# Crystals of space group Cm that contain arsenic: selection by shear modulus

Calculations with PET-OMat-S in UPET, made for one candidate at a time, are used to identify which of 11 crystals of space group Cm that contain arsenic has a shear modulus of 22.06 GPa, within 1.00 GPa.

Values of the mean nearest-neighbour distance, taken from earlier calculations, are shown for every candidate in the table.

| candidate | mean nearest-neighbour distance (Å) |
|---|---|
| Al3GaB2As5P | 2.242 |
| Al2GaCd3As3Se3 | 2.518 |
| Al5As3P2 | 2.423 |
| Ca4LiGaAs4 | 2.691 |
| Ga4In2As3P3 | 2.453 |
| TaNb2AsP2 | 2.558 |
| AlIn4Sb2As3 | 2.648 |
| AlInTlAs3 | 2.559 |
| GaIn3Sb3As | 2.696 |
| GaInAsN | 2.189 |
| AlBSbAs | 2.274 |

Previous results show a trend within crystals of space group Cm that contain arsenic: a larger mean nearest-neighbour distance mostly goes with a lower shear modulus. The search uses this to choose.

Calculation begins with TaNb2AsP2, which gives 102.41 GPa. A larger mean nearest-neighbour distance is needed after this high result, and Ca4LiGaAs4, at 2.691 Å, is calculated next, giving 25.09 GPa. A linear estimate puts the target at a mean nearest-neighbour distance of about 2.696 Å. Of the remaining crystals, GaIn3Sb3As is nearest, at 2.696 Å, and it yields 21.83 GPa. With this value inside the tolerance, the search is complete after three runs.